Our aim is to tune the biaxial strain in the (001) plane until the minimum direct gap of Sc2Al3Ga2N7 (Cm) equals 2.320 eV within 0.005 eV, with every step computed using PBEsol in VASP. A run is possible at each of -3.6, -2.4, -1.2 and 0 %, and these are the only settings we can use.

A first calculation at -1.2 % returns 2.389 eV. Because the value exceeds the target and one point alone does not reveal the trend, we add a run at -3.6 %, which yields 2.319 eV. That is within the tolerance around the target of 2.320 eV, which brings the search to an end. If we interpolate between the calculated points, the value of exactly 2.320 eV corresponds to roughly -3.57 %.